**Target minimum direct gap for Mg2ZnCdO4 (P3m1): search over biaxial strain in the (11-20) plane**

For Mg2ZnCdO4 (P3m1), the biaxial strain in the (11-20) plane giving a minimum direct gap of 0.629 eV within 0.007 eV is located by calculations with PBEsol in GPAW. Structural relaxation preceded these calculations and was carried out with PBE. Runs can be performed at 0, +1.2, +2.4 and +3.6 %, and at no other setting.

At 0 %, the first run yields 0.726 eV. The first run used the extreme setting at one end of the available range, and its value was already too high. Only settings on one side of it could therefore bring the value down, and the next run used +1.2 %, which gave 0.681 eV. A linear estimate based on the last two runs points to about +2.6 %, and the nearest available setting, +2.4 %, yields 0.631 eV. The run at +2.4 % gives 0.631 eV, which meets the target of 0.629 eV. The search took three runs.

For reference, the runs are tabulated below in the order in which they were made.

| strain (%) | minimum direct gap (eV) |
|---|---|
| 0 | 0.726 |
| 1.2 | 0.681 |
| 2.4 | 0.631 |